Matching a wanted formation energy within crystals of four elements

The 14 crystals of four elements are searched for a formation energy of −0.65 eV/atom, within 0.10 eV/atom, by calculating one candidate at a time with PBEsol in Quantum ESPRESSO. Already known for all candidates is the mean atomic mass:

| candidate | structure | mean atomic mass (u) |
|---|---|---|
| ZrCrCN | Cm | 42.31 |
| MnFeNi5Pd | P4/mmm | 63.83 |
| Tl8Te3SeS4 | Cmm2 | 139.07 |
| Zn3Cd2Se4S | R3m | 76.89 |
| Li3Fe3PtO8 | R-3m | 34.10 |
| Ta2Nb2CrN5 | C2/m | 66.97 |
| Ta2VCN2 | P3m1 | 75.48 |
| VZn2BO6 | R3 | 28.85 |
| SiGe2SnO8 | P2 | 35.00 |
| La2ScTiO6 | P4/mmm | 46.66 |
| Zr2HfTi2N5 | Immm | 52.67 |
| Hf2Si3GeN8 | Cm | 44.71 |
| SiGeN2O | P1 | 28.95 |
| Y2ScAlO6 | P-6m2 | 34.57 |

The choice is guided by earlier results for crystals of four elements: where the mean atomic mass is higher, the formation energy is mostly higher as well. For Tl8Te3SeS4, the first candidate, the formation energy is −0.18 eV/atom. To bring the value down, Zn3Cd2Se4S with a lower mean atomic mass (76.89 u) is calculated next: −0.63 eV/atom. With the result inside the tolerance of the target, this crystal is the one sought. The search took two runs.